Search across 13 crystals that contain indium. Target elastic constant C12: 21.63 GPa ± 4.00 GPa. Each candidate is run with PBEsol in GPAW 26.7.0. Earlier calculations supply volume per atom for all candidates, listed below.

\begin{tabular}{lr}
\hline
candidate & volume per atom (Å³) \\
\hline
Li2InAg (Heusler) & 16.420 \\
GaInSb2 (P-4m2) & 31.337 \\
In4SbAs2P (I-42m) & 28.737 \\
InAg2Au (P-3m1) & 18.235 \\
InCuAg2 (P4/mmm) & 16.426 \\
GaInSb2 (P3m1) & 31.366 \\
Cs2InAgF6 (Fm-3m) & 18.321 \\
Ga4InAs5 (I-4) & 23.945 \\
MgInGe (half-Heusler) & 23.762 \\
Ga2InAs3 (I-4m2) & 24.654 \\
ScInN2 (R3m) & 14.755 \\
GaIn (CsCl type) & 21.741 \\
AlInBi2 (P-4m2) & 34.694 \\
\hline
\end{tabular}

For crystals that contain indium, a larger volume per atom has mostly gone with a lower elastic constant C12 in earlier results. That trend steers the selection. Starting point InAg2Au, result 91.83 GPa. Result too high. Next candidate GaInSb2 (P3m1), volume per atom 31.366 Å³, larger than before. Result 33.55 GPa. Linear estimate: volume per atom near 34.052 Å³. AlInBi2, at 34.694 Å³, is nearest among those left and gives 22.88 GPa. This crystal is the one the search was looking for.